Which of these 12 crystals that contain germanium has a mean nearest-neighbour distance of 2.542 Å, within 0.020 Å? To find out, we calculate the mean nearest-neighbour distance candidate by candidate, with PBE in the unnamed plane-wave code. For every candidate the mean atomic mass is known in advance, as listed below.

```
candidate     structure  mean atomic mass (u)
VSiGe              F222                  50.6
Au4GePbP4          Amm2                 119.2
Ni7PdSi4Ge4          Pm                  57.5
ZnGeO3             C2/m                  37.2
Cu2GeS3              Cc                  49.3
CoAgGe2          Pmn2_1                  78.0
Si3GeSn2           F222                  65.7
Ni4Si3Ge             R3                  49.0
Ge13Sn3            P3m1                  81.3
Si6GeSn2PbC6         Pm                  47.4
Co2SiGe            P2_1                  54.6
Ti3CoPd2Ge3        Amm2                  70.4
```

In earlier results for crystals that contain germanium, crystals whose mean atomic mass is higher mostly have a mean nearest-neighbour distance that is larger. This gives us a reasonable order in which to try the candidates.

1. Our starting candidate is Cu2GeS3. Its mean nearest-neighbour distance turns out to be 2.275 Å.
2. Since the value is too low, the next candidate should have a higher mean atomic mass. We take Ge13Sn3, with 81.3 u, which gives 2.533 Å.

With this, the target of 2.542 Å is met, and the search among the crystals ends.